Of 8 crystals of space group Cm, one with a maximum zone-centre phonon frequency without LO shift of 741 cm⁻¹, within 20 cm⁻¹, is sought. Each candidate is calculated in turn with PBEsol in VASP.

For each candidate, the volume per atom is already available from earlier calculations:

```
candidate  volume per atom (Å³)
Sc2TiSnO7                  13.7
Ge2TeS                     22.8
In4N3Cl3                   20.6
CaMg2CdO4                  14.3
MgZnCd2S4                  22.8
LiBSe2                     19.3
CaZn3O4                    13.0
Ga5Sb4As                   27.3
```

The choice is guided by earlier results for crystals of space group Cm, in which those with a larger volume per atom mostly have a lower maximum zone-centre phonon frequency without LO shift.

First, Ga5Sb4As. Result: 244 cm⁻¹. Too low, so a crystal with a smaller volume per atom is next: LiBSe2, with volume per atom 19.3 Å³. It gives 801 cm⁻¹. Estimate (straight line, last two results): volume per atom of 20.2 Å³. Remaining candidate closest to it: In4N3Cl3, 20.6 Å³. Result: 734 cm⁻¹. The result matches the target 741 cm⁻¹, so this is the crystal looked for. The search stops after three runs.